**Which of the films with (11-20) faces has the wanted surface energy**

Here the candidates are 9 films with (11-20) faces, and the target is a surface energy of 1.6 J/m² within 0.1 J/m². We compute it with SevenNet-0 in SevenNet for one crystal at a time.

The table below lists the mean nearest-neighbour distance for each candidate, taken from earlier calculations.

| candidate | crystal structure | film | mean nearest-neighbour distance (Å) |
|---|---|---|---|
| SiPbC2(11-20) | P3m1 | 8.6 Å | 2.0228 |
| CrN(11-20) | WC type | 6.7 Å | 1.9044 |
| NaTiO2(11-20) | R-3m | 9.0 Å | 2.0697 |
| ZnCdO2(11-20) | P3m1 | 10.1 Å | 2.0124 |
| GaAs(11-20) | wurtzite | 12.0 Å | 2.4749 |
| Pb2SeS(11-20) | R-3m | 6.5 Å | 2.8652 |
| AlInBiSb(11-20) | R3m | 4.6 Å | 2.7240 |
| GaInP2(11-20) | R-3m | 3.7 Å | 2.4449 |
| Ti2O(11-20) | CdI2 type | 7.4 Å | 2.0453 |

What we know from films with (11-20) faces is that a larger mean nearest-neighbour distance tends to come with a lower surface energy. The choice of candidates follows from this.

Our first candidate, SiPbC2(11-20), gives 0.5 J/m².

The result is below target, so CrN(11-20), with a smaller mean nearest-neighbour distance of 1.9044 Å, is next. It gives 1.6 J/m².

This is the crystal that meets the target of 1.6 J/m², so the search is complete.